Which of these 12 films that contain silicon has a work function of 4.051 eV, to within 0.040 eV? We work through them one at a time with PBE in GPAW.

Before starting, it helps to have the mean nearest-neighbour distance of each candidate at hand. These values come from earlier calculations:

| candidate | crystal structure | film | mean nearest-neighbour distance (Å) |
|---|---|---|---|
| WSi2(110) | I4/mmm | 4.6 Å | 2.553 |
| Co3Cu2Si4(111) | – | 9 Å, Cu at the surface | 2.283 |
| LaMnSi2(001) | Cmcm | 6.0 Å | 2.561 |
| CoSi2(11-20) | CdI2 type | 7.0 Å | 2.269 |
| MoSi2(110) | I4/mmm | 4.6 Å | 2.523 |
| TiNbSi2(100) | Immm | 7.2 Å | 2.575 |
| Zr3Si2(100) | – | 11 Å, Si at the surface | 2.635 |
| HfPtSi(010) | Pnma | 7.8 Å | 2.535 |
| VReSi4(100) | C2/m | 7.7 Å | 2.526 |
| TiSiGe(100) | Fdd2 | 6.2 Å | 2.529 |
| TaSiC2(11-20) | P6_3mc | 8.1 Å | 1.921 |
| CoMoSi(110) | half-Heusler | 9.8 Å | 2.336 |

Earlier results for films that contain silicon show that those with a larger mean nearest-neighbour distance mostly have a smaller work function. We use this to guide the choice among the candidates. The first candidate is VReSi4(100). Its work function comes out as 4.471 eV. That is too high, so next we take a crystal with a larger mean nearest-neighbour distance: Zr3Si2(100), whose mean nearest-neighbour distance is 2.635 Å. It gives 3.537 eV. A linear estimate from the last two results points to a mean nearest-neighbour distance of about 2.575 Å. The closest remaining candidate is TiNbSi2(100), at 2.575 Å. It gives 3.974 eV. Drawing a straight line through the last two points, we expect the target near a mean nearest-neighbour distance of 2.564 Å. So we take LaMnSi2(001) (2.561 Å) and get 3.537 eV. This goes against our rule of thumb: LaMnSi2(001) took us away from the target. So the mean nearest-neighbour distance is only a rough guide, and the search goes on. Since we fell short, we look for a smaller mean nearest-neighbour distance. TiSiGe(100), at 2.529 Å, gives 4.014 eV. This is within the tolerance, so the search ends with this crystal after five runs.